Goal: a Young's modulus of 80.2 GPa, within 10.0 GPa, among 15 crystals of space group P-62m. The Young's modulus comes from PET-MAD-S 1.6 calculations in UPET, one candidate at a time.

Earlier calculations already give the mean nearest-neighbour distance for every candidate. These values are collected in the following table.

```
candidate   mean nearest-neighbour distance (Å)
Li5Zn                                    2.8256
Ti3In3Ir2                                2.7639
ScIrAs                                   2.5961
Ca3Ag3SbP2                               2.8250
Y3SiF5                                   2.3125
TaN                                      2.0799
Y3Ag3SiPb2                               2.8648
YAgGe                                    2.8144
HfRuC                                    2.3629
LiZn5                                    2.6576
YMgAg                                    2.9324
Sc6VTe2                                  2.8644
Ca3Ag3AsP2                               2.7853
Mg5Cd                                    3.1070
CaCuAs                                   2.7390
```

For crystals of space group P-62m, those whose mean nearest-neighbour distance is larger have mostly had a Young's modulus that is lower, according to earlier results. That guides which candidate comes next.

TaN is calculated first and gives 434.1 GPa.

That is too high, so the next candidate should have a larger mean nearest-neighbour distance: YMgAg, with 2.9324 Å. It gives 40.5 GPa.

A linear estimate from the last two results gives a mean nearest-neighbour distance of about 2.8464 Å. The closest remaining candidate is Sc6VTe2 (2.8644 Å). Its result is 84.2 GPa.

That matches the target of 80.2 GPa, and the search stops after three runs.